### Finding the biaxial strain in the (001) plane that gives TiSi2C3 (I-4m2) a target mean nearest-neighbour distance

For TiSi2C3 (I-4m2), we look for the biaxial strain in the (001) plane giving a mean nearest-neighbour distance of 1.9031 Å, accepting results within 0.0020 Å. The calculations use r2SCAN in the unnamed code. No intermediate settings are available, as runs are limited to -2, -1, 0, +1 and +2 %.

The first run, at -1 %, gives 1.9098 Å. At this point the result is too high. It is known that stretching a crystal usually moves its atoms apart, so the search moves to -2 %, obtaining 1.9020 Å. The result is close enough to 1.9031 Å, and the search stops here after two runs.